The aim was to find the strain along [001] under uniaxial stress at which TaAl2Ni (I-4m2) attained a volume per atom of 14.411 Å³ within 0.010 Å³. Calculations were performed with optB86b-vdW in VASP. Only the settings -4.5, -3, -1.5 and 0 % were available for the calculations.

At 0 %, the initial run resulted in 14.610 Å³. It is known that stretching a crystal usually gives it more volume. As the current value was too high, -1.5 % was tried next and yielded 14.535 Å³.

A straight line through the last two runs reached the target at about -4.0 %. The nearest available setting, -4.5 %, gave 14.417 Å³. The result was accordingly accepted as matching the target of 14.411 Å³, and the search was stopped.